Matching a wanted maximum zone-centre phonon frequency without LO shift among crystals of space group R-3m

The task is to find, among 13 crystals of space group R-3m, one with a maximum zone-centre phonon frequency without LO shift of 244.44 cm⁻¹ within 30.00 cm⁻¹. The maximum zone-centre phonon frequency without LO shift is calculated with PET-MAD-S 1.6 in UPET 0.3.1, candidate by candidate.

The bulk modulus of each candidate is known from earlier calculations:

| candidate | bulk modulus (GPa) |
|---|---|
| TiNbSi2 | 133.0 |
| In2TeSe | 45.6 |
| MgZnSe2 | 71.4 |
| AlGaAu | 96.0 |
| SrZrAs2 | 68.7 |
| Ge3Sn3N8 | 202.6 |
| Sc2Ga2InN5 | 218.2 |
| Y5Al2N7 | 170.6 |
| Hf5SiN8 | 215.9 |
| Hf3MoC4 | 246.0 |
| InAgCl2 | 32.6 |
| ScInTe2 | 35.0 |
| Hg2AsI | 42.7 |

Among crystals of space group R-3m, a higher bulk modulus has mostly gone with a higher maximum zone-centre phonon frequency without LO shift in earlier results, and the choice follows this. The first candidate is Sc2Ga2InN5, with a maximum zone-centre phonon frequency without LO shift of 688.24 cm⁻¹. This is too high, so next is a crystal with a lower bulk modulus: AlGaAu, with 96.0 GPa. It gives 261.11 cm⁻¹. This is the crystal that was looked for, and the search ends.